This search determines the share of As replaced by Sb that brings the density of Ga4As3P (P-43m) to 5.481 g/cm³, within 0.020 g/cm³. Calculations use LDA and are performed in CP2K 2026.2. Runs are available only at the following settings: 0, 33.3, 66.7 and 100 %.

Starting at 0 %, the result is 5.148 g/cm³. First run: boundary setting, value too low. Consequently only one direction is open. The next run, with 33.3 %, returns 5.274 g/cm³. From a linear estimate the target lies at about 88 %. At 100 %, the nearest available setting, the value is 5.478 g/cm³. The tolerance is met. No further runs are made.